Question: at which pressure does the maximum zone-centre phonon frequency without LO shift of CeCu2Si2 (I4/mmm) reach 461 cm⁻¹, within 3 cm⁻¹? Calculations with PBEsol in VASP answer it. Runs are available only at 0, 4, 8 and 12 GPa.

First run: 0 GPa, giving 438 cm⁻¹. First run: extreme setting, value too low. Remaining settings lie on one side. Run at 8 GPa gives 479 cm⁻¹. By a straight line through the last two results, the target lies near 4.5 GPa. So the next run is at 4 GPa. It gives 460 cm⁻¹. This meets the target. At 4 GPa the value is 460 cm⁻¹. The search took three runs.